The question is which of 12 point defects in crystals that contain nitrogen has a defect formation energy within 0.300 eV of 4.068 eV. Calculations with PET-OMat-S+D3(BJ) in UPET are made for one candidate after another. Earlier calculations provide the outward shift of the neighbours of the candidates. The following table summarises them.

\begin{tabular}{lrrr}
\hline
candidate & crystal structure & defect & mean outward shift of neighbours (Å) \\
\hline
Y2Sc2AlN5 & R-3m & Sc vacancy, cell of 29 atoms & 0.2 \\
ZnSnN2 & R3m & Zn-on-Sn antisite, cell of 28 atoms & 0.0 \\
InN & wurtzite & N vacancy, cell of 35 atoms & -0.1 \\
GaIn2N3 & P3m1 & Ga vacancy (site 1 of 2), cell of 35 atoms & 0.5 \\
Al2GaB3N6 & Cm & B vacancy (site 3 of 3), cell of 35 atoms & 0.4 \\
GaN & zinc blende & N vacancy, cell of 31 atoms & 0.0 \\
ScAlN2 & P4/mmm & N vacancy (next to 2 Al and 4 Sc), cell of 31 atoms & 0.0 \\
YSc2Al3N6 & Cm & N vacancy (site 1 of 6), cell of 23 atoms & 0.1 \\
Al3InN4 & P-43m & N vacancy, cell of 31 atoms & 0.0 \\
Ge3N4 & P6\_3/m & N vacancy (site 1 of 2), cell of 27 atoms & -0.1 \\
Al2Ga3InN6 & Cm & Al vacancy (site 1 of 2), cell of 35 atoms & 0.2 \\
SiGe5N8 & Cc & N vacancy (site 5 of 8), cell of 27 atoms & -0.1 \\
\hline
\end{tabular}

The choice of candidates rests on earlier results for point defects in crystals that contain nitrogen. In these, the defect formation energy is mostly higher where the outward shift of the neighbours is larger.

The first calculation is for the B vacancy in Al2GaB3N6. It yields a defect formation energy of 5.821 eV. The result is above the target. The next candidate, the Sc vacancy in Y2Sc2AlN5, has a smaller outward shift of the neighbours of 0.2 Å and gives 9.932 eV. Contrary to expectation, the Sc vacancy in Y2Sc2AlN5 lies further from the target. This shows that the outward shift of the neighbours alone does not decide the outcome. Since the result lies above the target, a crystal with a smaller outward shift of the neighbours is taken next: the N vacancy in InN, at -0.1 Å, which gives 1.156 eV. Being below the target, this calls for a candidate with a larger outward shift of the neighbours. The N vacancy in YSc2Al3N6, at 0.1 Å, gives 4.168 eV. The target was 4.068 eV, and this result lies within the tolerance. This crystal is therefore the one that was sought.